Setting the volume per atom of Y2C2N4O (C2/c): a search over biaxial strain in the (001) plane

Search over biaxial strain in the (001) plane for Y2C2N4O (C2/c). Goal: volume per atom 12.12 Å³ ± 0.01 Å³. Each run uses PBE in VASP 6.6.1. Runs are available only at -0.5, 0, +0.5 and +1 %.

Run 1 at 0 % yields 12.04 Å³.

The value is too low. Since stretching a crystal usually gives it more volume, the next setting is +0.5 %, which gives 12.12 Å³. This is within tolerance. The search ends.